The question is which of 8 crystals that contain oxygen has an effective electron mass of 0.317 mₑ, within 0.007 mₑ. We calculate the effective electron mass one candidate at a time with PBEsol+D3(BJ) in VASP 6.6.1. The geometries were taken as relaxed with r2SCAN, a different method from the one used for these results. For each candidate, the band gap from earlier calculations is listed below.

| candidate | structure | band gap (eV) |
|---|---|---|
| CaMg2ZnCd2O6 | Cm | 1.2 |
| CsRbBr2O6 | R3m | 4.0 |
| CaMgCdO3 | C2/m | 1.7 |
| BaCaSn2O6 | P4/mmm | 1.2 |
| BaSn2PbO6 | P4/mmm | 1.1 |
| MgZnCdO3 | Cm | 0.9 |
| Sr2SiGeO6 | Fm-3m | 1.3 |
| Al3InO6 | R-3 | 3.8 |

The choice is guided by earlier results for crystals that contain oxygen, where a larger band gap usually came with a larger effective electron mass. We start with BaSn2PbO6. Its effective electron mass is 0.225 mₑ. Too low. Next is Sr2SiGeO6, whose band gap is larger at 1.3 eV, and it gives 0.242 mₑ. Since the value is too low, we try CaMgCdO3, which has a larger band gap of 1.7 eV. Result: 0.319 mₑ. That matches the target of 0.317 mₑ, and the search ends with this crystal.